The question here is at which strain along [0001] under uniaxial stress the density of Mo2TeS3 (P3m1) reaches 6.06 g/cm³, within 0.01 g/cm³. Calculations with PBE+D3(BJ) in VASP answer it. Keep in mind that we can only run the calculations at 0, +1.5, +3 and +4.5 %, so the answer has to be one of those settings.

At +4.5 %, the starting point, the result is 5.89 g/cm³. The current result is too low, and stretching a crystal usually lowers its density. Putting those two together, the next setting to try was +1.5 %. It gave 6.05 g/cm³. The run at +1.5 % gives 6.05 g/cm³, which is within the tolerance. That makes two runs altogether.